### Tuning the mean nearest-neighbour distance of SrO2 (I4/mmm) by strain along [100] under uniaxial stress

At which strain along [100] under uniaxial stress does the mean nearest-neighbour distance of SrO2 (I4/mmm) reach 1.8363 Å, within 0.0005 Å? We answered this with calculations using PBEsol in the unnamed code. The available runs are restricted to -2, -1, 0, +1 and +2 %, and intermediate settings were not computed.

The search began at -1 %, where the value is 1.8447 Å. As the result is too high and the direction is not yet known, a second run at -2 % followed, giving 1.8457 Å. The value moved away from the target, and the next run was therefore at 0 %, on the opposite side. It gives 1.8421 Å. The last step helped but did not go far enough, so +1 %, further along, came next and gave 1.8392 Å. A linear estimate from the last two runs points to about +2.0 %. We used +2 %, as near to this as possible, and found 1.8361 Å. That is close enough to the target, 1.8363 Å, and the search stops here after five runs.

All of these runs are collected in the following table in the order in which they were carried out.

```json
[
  {"strain (%)": -1, "mean nearest-neighbour distance (Å)": 1.8447},
  {"strain (%)": -2, "mean nearest-neighbour distance (Å)": 1.8457},
  {"strain (%)": 0, "mean nearest-neighbour distance (Å)": 1.8421},
  {"strain (%)": 1, "mean nearest-neighbour distance (Å)": 1.8392},
  {"strain (%)": 2, "mean nearest-neighbour distance (Å)": 1.8361}
]
```